**Finding the biaxial strain in the (001) plane at which Ti3VSi8 (C222) reaches a given mean nearest-neighbour distance**

The task is to find the biaxial strain in the (001) plane at which Ti3VSi8 (C222) has a mean nearest-neighbour distance of 2.5306 Å, within 0.0030 Å, using CHGNet 0.3.0 in the chgnet package. Calculations are available only at the following settings: -2, -1, 0, +1 and +2 %.

At −2 %, the first run yields 2.4964 Å. It is known that stretching a crystal usually moves its atoms apart. As the value is too low, the search moves to 0 % and obtains 2.5293 Å. This is within the tolerance, which ends the search after two runs.